We searched 12 crystals of the CsCl type for a transverse speed of sound of 1.5 km/s (within 0.1 km/s). The transverse speed of sound of each candidate was computed in turn with PBEsol in VASP 6.6.1.

The mean nearest-neighbour distance of each candidate is known from earlier calculations and is listed below.

```
candidate  mean nearest-neighbour distance (Å)
YZn                                     3.0495
ZrZn                                    2.8528
HfV                                     2.8234
GdZn                                    3.0631
InRu                                    2.7612
BaLi                                    3.7480
CaPd                                    3.0059
LiSc                                    2.9880
BeAu                                    2.5356
VCr                                     2.4915
AlOs                                    2.5936
BeCu                                    2.3078
```

Earlier results for crystals of the CsCl type show that those with a larger mean nearest-neighbour distance mostly have a lower transverse speed of sound, and we use this to guide the choice among them. We begin with VCr, whose transverse speed of sound comes out at 2.9 km/s. The value lies above the target, so we move to GdZn, whose larger mean nearest-neighbour distance of 3.0631 Å should help. It gives 1.8 km/s. This is too high, so we turn to a crystal with a larger mean nearest-neighbour distance: BaLi, whose mean nearest-neighbour distance is 3.7480 Å. It gives 1.6 km/s. The result falls within the tolerance, so this is the crystal the search was after.